### Adjusting pressure to reach a target density for Al12CuRu (Amm2)

At which pressure does the density of Al12CuRu (Amm2) come to 3.73 g/cm³ within 0.02 g/cm³? This was determined from a series of PET-OMat-S calculations performed with UPET. Runs are available at 0, 2.5, 5 and 10 GPa and at no other settings.

We began at 10 GPa, which yields 3.96 g/cm³.

Because pressure raises the density, a result that is too high points towards 5 GPa. The calculation at that setting gives 3.80 g/cm³.

A straight line through the last two runs reaches the target at about 2.8 GPa. The nearest available setting is 2.5 GPa, which gives 3.72 g/cm³.

As this falls within the tolerance, the search stops, having taken three runs in total.